Tuning the density of ScGaIn2N4 (P3m1) by pressure

The aim is to find the pressure at which ScGaIn2N4 (P3m1) has a density of 6.04 g/cm³, to within 0.02 g/cm³. Calculations were carried out with PBE in VASP. The available settings are limited to 0, 2.5, 5, 7.5 and 10 GPa.

Starting at 0 GPa, the calculation returns 5.67 g/cm³. The result up to this point is too low. Given that pressure raises the density, the setting 2.5 GPa is taken next, and it gives 5.77 g/cm³. According to a straight line through the last two values, the target should be met at roughly 9.3 GPa. The run at 10 GPa, the nearest setting available, gives 6.05 g/cm³. This value meets the target within the tolerance, and the search is therefore complete.